Here the question is at what share of Se replaced by Te the transverse speed of sound of Rb2Se (antifluorite) comes to 1.315 km/s within 0.007 km/s, and it is answered by PBEsol calculations run in VASP. Only the settings 0, 33.3, 66.7 and 100 % were accessible in the calculations.

The search begins at 33.3 %, where the result is 1.398 km/s. This is above the target, and since a single run does not show which direction to take, a second run follows at 0 %, giving 1.460 km/s. From a straight line through the two most recent results, the target should be met at roughly 78 %. At 66.7 %, the nearest available setting, the result is 1.348 km/s. Next, 100 % is chosen as the available setting nearest to 86 %, where a straight line through the last two results meets the target. It gives 1.312 km/s. The result meets the target of 1.315 km/s within the tolerance, which ends the search.